### Finding the biaxial strain in the (0001) plane that gives HfSn2S6 (P-3m1) the wanted minimum direct gap

The target is a minimum direct gap of 1.37 eV for HfSn2S6 (P-3m1), within 0.01 eV. I varied the biaxial strain in the (0001) plane and calculated each setting with PBE+D3(BJ) in VASP. At the moment the only settings I can compute are -3, -2, -1 and 0 %.

The first run, at 0 %, gives 1.57 eV.
Since the first run already used a setting at the end of the range, there was nowhere to go but back. Its value had been too high. I moved to −2 %. That run gives 1.45 eV.
A straight line through the last two runs reaches the target at about −3.3 %. The nearest available setting is −3 %, which gives 1.37 eV.
That is close enough to the target of 1.37 eV, and I stopped there.